Using Quantum ESPRESSO with PBEsol, several runs were made to find the strain along [110] under uniaxial stress at which Sr2TaRuO6 (P4/mmm) has a volume per atom of 12.51 Å³, allowing a difference of 0.01 Å³. It should be kept in mind that runs are possible only at 0, +0.75, +1.5 and +2.25 %.

The value at 0 %, the first setting tried, is 12.48 Å³.

The current result is too low. From physics it is known that stretching a crystal usually gives it more volume. Following this, the next run used +0.75 % and gave 12.51 Å³. Since this lies within the tolerance, no further runs are needed.